For SnS2 (CdI2 type), we seek the biaxial strain in the (0001) plane that yields a strain normal to the plane of −0.972 % to within 0.200 %, by means of PBE+D3 calculations in CP2K. The settings considered here are limited to -2, -1, +1 and +2 %.

At −2 %, the first run returns 1.815 %.

The present value is too high. Because a crystal that is stretched in a plane usually gets thinner across it, the appropriate next setting is +1 %, and this yields −1.021 %. The target is reproduced within the tolerance, and the search terminates at this point.